## Finding the biaxial strain in the (0001) plane that gives Zn2GaIn3O8 (R-3m) the wanted band gap

Which biaxial strain in the (0001) plane gives Zn2GaIn3O8 (R-3m) a band gap of 2.08 eV, within 0.01 eV? Calculations with r2SCAN in VASP will tell us. Our options for the calculation are -2.4, -1.2, 0, +1.2 and +2.4 %. Any answer has to be one of these.

We start at 0 % and get 2.03 eV. Since the value is below the target and one run doesn't show the direction, we add a second run at +2.4 %, which gives 1.82 eV.

That step went the wrong way, so we go to the other side, -1.2 %, and get 2.08 eV. So we are within the tolerance of the target and can stop here.

To keep track, the table below lists every run in the order we made them.

```
strain (%)  band gap (eV)
0                    2.03
2.4                  1.82
-1.2                 2.08
```